To find a crystal with a density of 2.7 g/cm³ (tolerance 0.2 g/cm³) among 15 crystals that contain arsenic, we calculated candidates individually with PBEsol in VASP 6.6.1.

Known values of the mean atomic mass for all candidates are given in the following table.

```json
[
  {"candidate": "YSc3AlInAs6 (Pmm2)", "mean atomic mass (u)": 67.9},
  {"candidate": "InB3AsN3 (P3m1)", "mean atomic mass (u)": 33.0},
  {"candidate": "SrHgAsBr (Pmm2)", "mean atomic mass (u)": 110.8},
  {"candidate": "PtAs2 (Pa-3)", "mean atomic mass (u)": 115.0},
  {"candidate": "ZnCdAsCl (R3m)", "mean atomic mass (u)": 72.0},
  {"candidate": "Al5GaAs2P4 (Cm)", "mean atomic mass (u)": 39.9},
  {"candidate": "Zn2AsO5 (P-1)", "mean atomic mass (u)": 35.7},
  {"candidate": "K2Mg2SbAs (Imma)", "mean atomic mass (u)": 53.9},
  {"candidate": "AlIn4As5 (I-4m2)", "mean atomic mass (u)": 86.1},
  {"candidate": "Ga4As3P (I-42m)", "mean atomic mass (u)": 66.8},
  {"candidate": "NaAs3 (R-3m)", "mean atomic mass (u)": 61.9},
  {"candidate": "FeCoAs2 (Pmn2_1)", "mean atomic mass (u)": 66.2},
  {"candidate": "In5Sb4As (R3m)", "mean atomic mass (u)": 113.6},
  {"candidate": "Li6AsClO5 (F-43m)", "mean atomic mass (u)": 17.8},
  {"candidate": "Al4AsP3 (P6_3mc)", "mean atomic mass (u)": 34.5}
]
```

For crystals that contain arsenic, earlier results indicate that the density is mostly higher where the mean atomic mass is higher. This served as a guide in the search.

The first candidate, InB3AsN3, gives a density of 4.6 g/cm³.

Being too high, the value calls for a lower mean atomic mass. For Li6AsClO5, with 17.8 u, the result is 2.6 g/cm³.

No other candidates were needed, because this crystal meets the target of 2.7 g/cm³ within the tolerance.